Goal: find the biaxial strain in the (0001) plane that gives W2SeS3 (P3m1) a band gap of 0.774 eV, to within 0.006 eV. Method: LDA in ABINIT. Geometry: relaxed with PBE+D3(BJ) before the calculations shown here. The setting is limited to a fixed set. It can take -2.4, -1.2, 0, +1.2 and +2.4 %, and nothing in between.

The first run is at 0 %. It gives 0.757 eV. That is below the target. A single run cannot tell the direction, so we also try +1.2 %. It gives 0.708 eV. That step went the wrong way. A run on the other side, at −2.4 %, gives 0.793 eV. Draw a straight line through the last two points. It hits the target near −1.6 %. The next run is at −1.2 % and gives 0.771 eV. That is close enough to 0.774 eV. We stop here.

Below are all the runs from above. They appear in the order in which they were made.

```json
[
  {"strain (%)": 0, "band gap (eV)": 0.757},
  {"strain (%)": 1.2, "band gap (eV)": 0.708},
  {"strain (%)": -2.4, "band gap (eV)": 0.793},
  {"strain (%)": -1.2, "band gap (eV)": 0.771}
]
```